**A numerical search through crystals of three elements for a wanted maximum zone-centre phonon frequency without LO shift**

I want to find, among 11 crystals of three elements, one with a maximum zone-centre phonon frequency without LO shift of 640.01 cm⁻¹, within 20.00 cm⁻¹. I compute the candidates one after another with PET-OMat-S in UPET 0.3.1. Before starting, I collect the known mean nearest-neighbour distance of each candidate from earlier calculations in a table.

```json
[
  {"candidate": "V3C2F", "structure": "P-4m2", "mean nearest-neighbour distance (Å)": 2.13},
  {"candidate": "AlGaCu", "structure": "half-Heusler", "mean nearest-neighbour distance (Å)": 2.50},
  {"candidate": "InAlN2", "structure": "R3m", "mean nearest-neighbour distance (Å)": 1.97},
  {"candidate": "TiSiC2", "structure": "R3m", "mean nearest-neighbour distance (Å)": 1.95},
  {"candidate": "AlNi6Bi", "structure": "Pmm2", "mean nearest-neighbour distance (Å)": 2.52},
  {"candidate": "Ta4WN5", "structure": "P-6m2", "mean nearest-neighbour distance (Å)": 2.22},
  {"candidate": "Nb2W3Mo2", "structure": "C2/m", "mean nearest-neighbour distance (Å)": 2.77},
  {"candidate": "Ni4PtSi10", "structure": "Immm", "mean nearest-neighbour distance (Å)": 2.36},
  {"candidate": "VIr3O8", "structure": "Cmmm", "mean nearest-neighbour distance (Å)": 1.97},
  {"candidate": "TiTa7C8", "structure": "Pmmm", "mean nearest-neighbour distance (Å)": 2.22},
  {"candidate": "Ti3CN", "structure": "R3m", "mean nearest-neighbour distance (Å)": 2.09}
]
```

For crystals of three elements, earlier results show the mean nearest-neighbour distance and the maximum zone-centre phonon frequency without LO shift mostly moving in opposite directions: a larger mean nearest-neighbour distance, a lower maximum zone-centre phonon frequency without LO shift. I choose the candidates with this in mind.

1. Run 1: TiSiC2, with a maximum zone-centre phonon frequency without LO shift of 732.66 cm⁻¹.
2. With the result above the target, I go to a larger mean nearest-neighbour distance and calculate Ti3CN (2.09 Å). It gives 630.12 cm⁻¹.

This crystal is the one I was looking for, so the search ends here.